The aim is to find, among 11 crystals that contain tungsten, one with a formation energy of -0.5580 eV/atom within 0.0300 eV/atom. Candidates are calculated one after the other with MACE-MPA-0 in MACE 0.3.16.

For each candidate, the volume per atom from earlier calculations is given in the table.

```
candidate  structure  volume per atom (Å³)
AgW        CsCl type                  16.7
HfWCN           P3m1                  11.2
Nb2W3           Fmmm                  16.8
TiWN2           R-3m                   9.9
Nb2V2WC5        R-3m                  10.3
WGeSn           C2/m                  17.2
Ta2W2CN3        Fmm2                  10.4
CoWMo2Si8       Immm                  13.2
TaW6            C2/m                  16.3
TiW4            C2/m                  16.1
Nb2RuWC4        Pmm2                  10.7
```

Earlier results for crystals that contain tungsten show that those with a larger volume per atom mostly have a higher formation energy. This trend guides the choice of candidates.

Starting with WGeSn, the result is 0.2663 eV/atom.

This is too high, so a crystal with a smaller volume per atom is next: CoWMo2Si8, with a volume per atom of 13.2 Å³. It gives -0.3166 eV/atom.

A linear estimate from the last two results places the target near a volume per atom of 11.5 Å³. The closest remaining candidate is HfWCN, at 11.2 Å³, with -0.5440 eV/atom.

This crystal satisfies the tolerance and is the one looked for, and the search concludes after three runs.